Here we search among crystals. There are 11 crystals of four elements to choose from. We want a volume per atom of 12.6 Å³ (within 0.4 Å³). Each calculation uses VASP with PBEsol and covers one candidate.

The mean atomic mass needs no new calculation. Here are the known values for all candidates.

| candidate | structure | mean atomic mass (u) |
|---|---|---|
| NbMn2RuO6 | R3 | 40 |
| LaSn2BiO6 | R-3 | 68 |
| Mg2ZnCdTe4 | Cm | 92 |
| Al5Ni3CuRh | P4mm | 48 |
| AlGaIn2N4 | Pc | 48 |
| SiGeSn2S8 | Pmmm | 50 |
| InGeSbS4 | I-4m2 | 62 |
| GaIn5As3N3 | Cm | 76 |
| Mg2ZnHgS4 | I-42m | 55 |
| YGa2BN4 | Pm | 37 |
| K2NaRhF6 | Fm-3m | 32 |

We can use a trend seen in crystals of four elements. Those with a higher mean atomic mass mostly have a larger volume per atom.

Our first calculation is for YGa2BN4. It gives 11.4 Å³.

To bring the value up, the next candidate has a higher mean atomic mass: Al5Ni3CuRh (48 u). The result is 12.3 Å³.

This crystal is the one we were looking for.